**Which of the crystals that contain carbon has the wanted elastic constant C44**

The task is to find, among 14 crystals that contain carbon, a crystal with an elastic constant C44 of 137.6 GPa. The tolerance is 7.0 GPa. The calculations use PET-MAD-S 1.6 in UPET, one candidate at a time. Earlier calculations give the volume per atom of each candidate. The table lists them.

```
candidate	structure	volume per atom (Å³)
Y3PbC	Pm-3m	23.7
HfNbAlC	P-3m1	15.4
HfTa2C3	P-3m1	11.5
Ta2GeC	R-3m	14.2
VC	rock salt	8.9
TaSi7C8	R3m	10.8
SrTa3C6	R3m	12.4
Mo3Si5C8	P3m1	11.2
Nb4CN2	I-4m2	12.3
In2TeC	R3m	24.8
NbSi2C3	P3m1	11.6
Zr2Ta3C5	I4/mmm	11.9
NbSi4C5	P3m1	11.1
SiC7	P-43m	6.9
```

We use a rule from earlier results for crystals that contain carbon. In these crystals, the elastic constant C44 mostly falls as the volume per atom rises. So a larger volume per atom points to a lower elastic constant C44.

First, NbSi4C5 is calculated. Its elastic constant C44 is 84.9 GPa. The value lies below the target. So the next candidate should have a smaller volume per atom. We take SiC7, whose volume per atom is 6.9 Å³. The result is 396.1 GPa. The last two results define a straight line. That line reaches the target at a volume per atom of about 10.4 Å³. Of the candidates left, TaSi7C8 is nearest (10.8 Å³). It yields 120.9 GPa. Since the result is too low, the next candidate has a smaller volume per atom. It is VC, whose volume per atom is 8.9 Å³. The calculation gives 136.8 GPa. This crystal meets the target within the tolerance. No further candidates are needed.